Finding the biaxial strain in the (0001) plane that gives NbWSe2S2 (P3m1) the wanted mean nearest-neighbour distance

The question for this entry: at which biaxial strain in the (0001) plane does the mean nearest-neighbour distance of NbWSe2S2 (P3m1) reach 2.4872 Å, within 0.0020 Å? We answer it with PBE+D3(BJ) calculations in VASP. Only -3, -1.5, 0, +1.5 and +3 % are available as settings for a run.

The first run, at 0 %, gives 2.4780 Å. Our last value was too low, and since stretching a crystal usually moves its atoms apart, we know where to look next. The run at +3 % gives 2.4998 Å.

Drawing a straight line through the last two points puts the target near +1.3 %. So we go to +1.5 %, which gives 2.4885 Å. That is within the tolerance, so the search ends here.